Among 12 crystals that contain fluorine, a crystal with a band gap of 5.15 eV, within 0.20 eV, was sought. Candidates were calculated one after another using optB88-vdW in SIESTA. The candidates and their known mean atomic mass were as follows.

| candidate | structure | mean atomic mass (u) |
|---|---|---|
| SrCaF4 | R-3m | 34 |
| MgZnHF3 | Cmcm | 25 |
| KNaF2 | P4/mmm | 25 |
| CdF2 | Pnma | 50 |
| NaF | rock salt | 21 |
| ZnCdH2F2 | Cmmm | 36 |
| BaPbF6 | R-3m | 57 |
| SrPbF4 | R-3m | 62 |
| CaHgBiF | P4/nmm | 117 |
| K2PtF6 | P-3m1 | 43 |
| BiF5 | P6_3/mmc | 51 |
| MgV2ZnF10 | C2 | 27 |

Candidates were picked using a trend seen in earlier results for crystals that contain fluorine, where those with a higher mean atomic mass mostly showed a smaller band gap.

The search began with BaPbF6, whose band gap came out as 2.28 eV. The result was below the target, so the next candidate had a lower mean atomic mass. This was MgZnHF3 (25 u), which gave 5.22 eV. The tolerance was met with this crystal, and the search ended.